### Matching the density of AlGaAsP (Pm) to a goal through the strain along [010] under uniaxial stress

At what strain along [010] under uniaxial stress does the density of AlGaAsP (Pm) come to 3.861 g/cm³, within 0.006 g/cm³? Calculations with GFN1-xTB in tblite answer this. The available settings are limited to -4.5, -3, -1.5 and 0 %.

Our first try is at 0 %, which gives 3.787 g/cm³. Our current value is too low, and stretching a crystal usually lowers its density. The search therefore moves to −3 %, which gives 3.843 g/cm³.

Drawing a straight line through the last two results, we expect the target near −4.0 %. We take the closest available setting, −4.5 %, and get 3.874 g/cm³. No setting reaches the target. The settings −4.5 % and −3 % are neighbours, and the target of 3.861 g/cm³ lies between their results, but neither result is within the tolerance. The closer one is −4.5 %, with 3.874 g/cm³. A straight line between the two results would reach the target at about −3.9 %.